Which of these 8 crystals that contain tin comes to an elastic constant C33 of 207.03 GPa within 6.00 GPa? Candidates are taken one at a time, with PET-OMat-S calculations in UPET. Earlier calculations give the following values of volume per atom for the candidates.

| candidate | structure | volume per atom (Å³) |
|---|---|---|
| InCuSnBi | P3m1 | 25.966 |
| BeSnSe2 | R-3m | 20.731 |
| K2WSnO6 | P4/mmm | 13.466 |
| Co3Au3Sn2 | P-6m2 | 16.405 |
| LaCeRu2Sn2 | P-6m2 | 23.113 |
| Hf3Fe6Sn2C | P-3m1 | 13.886 |
| Fe6Si3SnPb2 | P3m1 | 15.735 |
| Ge5Sn2C | P3m1 | 23.909 |

Earlier results for crystals that contain tin show that those with a larger volume per atom mostly have a lower elastic constant C33, which guides the choice here.

The calculation for Co3Au3Sn2, the first candidate, gives 177.35 GPa. Too low. Moving to a smaller volume per atom, we try Hf3Fe6Sn2C (13.886 Å³), which gives 336.37 GPa. By a linear estimate the target sits at a volume per atom of about 15.935 Å³, so the next candidate is Fe6Si3SnPb2, with 15.735 Å³, the nearest of those left. Result: 210.88 GPa. That is the one. Three runs in all.